Using PBEsol in VASP 6.6.1, I searched 12 crystals that contain oxygen for an effective electron mass of 0.67 mₑ, within 0.02 mₑ, one calculation at a time.

The table below lists the band gap for every candidate, taken from earlier calculations.

```
candidate   structure  band gap (eV)
La2YAl3O9        Cmmm           3.19
AlPO4          P3_221           5.66
La2MoO6         P-31m           1.74
MgZnSnO3         P3m1           0.73
La2ScInO6          R3           4.08
BaSrMgTeO6      F-43m           2.27
Li2Si2O5       I4_1/a           4.34
MgHfO3            R32           4.70
BaSrHf2O6        Cmmm           3.51
YMgNO          P4/mmm           0.97
LuTaO4           Pnc2           3.61
HfSnO3            R3m           2.62
```

To pick the next candidate, I leaned on a pattern seen in earlier results for crystals that contain oxygen: where the band gap is larger, the effective electron mass is mostly larger as well.

1. First up is BaSrMgTeO6, with an effective electron mass of 0.35 mₑ.
2. That is too low, so next comes a crystal with a larger band gap: Li2Si2O5, with 4.34 eV. It gives 0.67 mₑ.

That meets the target of 0.67 mₑ, so this crystal is the one.